### Picking one of the crystals that contain molybdenum by its mean nearest-neighbour distance

This section searches 14 crystals that contain molybdenum for one with a mean nearest-neighbour distance of 2.3227 Å. A deviation of 0.0300 Å is allowed. Each candidate is calculated separately with PET-OMAD-S in UPET 0.3.1. The following table gives the mean atomic mass of each candidate, which is already known.

| candidate | structure | mean atomic mass (u) |
|---|---|---|
| V3Mo | Fm-3m | 62.19 |
| Hf3MoN2 | Imm2 | 109.91 |
| NbW2Mo | Imm2 | 139.13 |
| WMo2 | C2/m | 125.25 |
| ZrMoC2 | P-6m2 | 52.80 |
| Ru3Mo | P3m1 | 99.79 |
| Hf2WMo3N6 | P3m1 | 76.06 |
| MoGe2 | I4/mmm | 80.40 |
| W2Mo3 | Fmmm | 131.11 |
| Re2MoO9 | Cmmm | 51.03 |
| TiMoN2 | R3m | 42.96 |
| HfMoAsC | P3m1 | 90.34 |
| WMo6 | C2/m | 108.51 |
| MoO3 | Cmcm | 35.99 |

The choice of candidate follows earlier results. For crystals that contain molybdenum, the mean atomic mass and the mean nearest-neighbour distance mostly rise together.

For the first run, I chose TiMoN2. Its calculated mean nearest-neighbour distance is 1.9350 Å. Since the value is too low, the search moves to a higher mean atomic mass. The next candidate is Hf2WMo3N6, with 76.06 u. It gives 2.1833 Å. The last two results define a straight line. On this line, the target lies at a mean atomic mass of about 94.64 u. The next candidate is HfMoAsC, with 90.34 u. It gives 2.3273 Å. The target of 2.3227 Å is met within the tolerance. The search over crystals took three runs.